**Search for a target effective hole mass among crystals that contain indium**

We looked for an effective hole mass of 0.20 mₑ, within 0.05 mₑ, among 13 crystals that contain indium. One candidate at a time was calculated with LDA in CP2K 2026.2.

The band gap of each candidate is known from earlier calculations and is listed below.

| candidate | band gap (eV) |
|---|---|
| Al2InSb3 (P3m1) | 0.8 |
| ScAlInN3 (Cm) | 1.9 |
| ScAlGaInN4 (Cm) | 1.8 |
| ScInGe2O7 (C2) | 3.0 |
| GaInS2 (P6_3mc) | 0.9 |
| Al2GaInSb4 (Pmm2) | 0.5 |
| Al2GaIn2Sb5 (Imm2) | 0.4 |
| Sc6AlInN8 (C2/m) | 0.4 |
| AlGa2InAs4 (Pm) | 0.5 |
| GaInAsP (P-4m2) | 0.3 |
| AlGa3In2P6 (C2) | 1.4 |
| AlGa2In2P5 (I-4m2) | 1.1 |
| MgGaInO4 (Imma) | 2.1 |

The search is guided by a trend seen in earlier results for crystals that contain indium. In these, a larger band gap is mostly accompanied by a larger effective hole mass.

1. We started with AlGa2InAs4, which gave 0.08 mₑ.
2. Since the value was below the target, we chose a crystal with a larger band gap. The choice was Al2InSb3, at 0.8 eV, which gave 0.13 mₑ.
3. A straight line through the last two results puts the target at a band gap of about 1.2 eV. Of the remaining candidates, AlGa2In2P5 comes nearest, at 1.1 eV, and it gave 0.20 mₑ.

It is therefore the crystal that was looked for. The search required three runs.